**Finding a given elastic constant C44 among crystals that contain silver**

To find which of 12 crystals that contain silver comes within 2.0 GPa of an elastic constant C44 of 40.5 GPa, I ran PBEsol in VASP 6.6.1 for one candidate at a time. Previous calculations provide the formation energy for all candidates, as follows:

| candidate | structure | formation energy (eV/atom) |
|---|---|---|
| GaCoAgAu | P4mm | −0.02 |
| CuAgPdGe | F-43m | −0.09 |
| NaAg2Sb | Heusler | −0.10 |
| CuAg | WC type | 0.13 |
| RbAg2PS4 | I-42m | −0.49 |
| AgNO3 | R3c | −0.35 |
| CoAg | CsCl type | 0.55 |
| CuAgBi2O4 | P-6m2 | −0.82 |
| AgHF2 | R-3m | −1.27 |
| AlGaAg2S4 | I-42m | −0.61 |
| YAg2 | P6/mmm | −0.28 |
| ScAgO2 | R-3m | −2.35 |

The choice of candidates rests on earlier results for crystals that contain silver: those with a higher formation energy mostly have a higher elastic constant C44.

First candidate: CuAgBi2O4, giving 7.2 GPa.

That is too low, so the next candidate has a higher formation energy: CuAgPdGe, at −0.09 eV/atom. It gives 56.5 GPa.

A straight line through the last two results puts the target at a formation energy of about −0.33 eV/atom. Of those left, AgNO3 comes nearest (−0.35 eV/atom), and it gives 11.1 GPa.

A linear estimate through the last two results puts the formation energy at about −0.18 eV/atom. The nearest remaining crystal, NaAg2Sb at −0.10 eV/atom, gives 40.0 GPa.

NaAg2Sb gives 40.0 GPa, which meets the target. The search took four runs.